Setting the density of K3SbO4 (P-43n) by means of biaxial strain in the (001) plane

At which biaxial strain in the (001) plane does the density of K3SbO4 (P-43n) come to 3.12 g/cm³, within 0.01 g/cm³? The search answers this with PBEsol calculations in VASP. Calculations are available only at -4.5, -3, -1.5 and 0 %.

The first run is at 0 %. It gives 3.08 g/cm³. A result that is too low calls for a change of setting. The change is chosen because stretching a crystal usually lowers its density. −1.5 % is taken next. It yields 3.14 g/cm³. Settings −1.5 % and 0 % are neighbours. One result lies above 3.12 g/cm³, the other below it. Both are outside the tolerance. The closer result belongs to −1.5 % and is 3.14 g/cm³. A linear estimate places the target at about −1.0 %.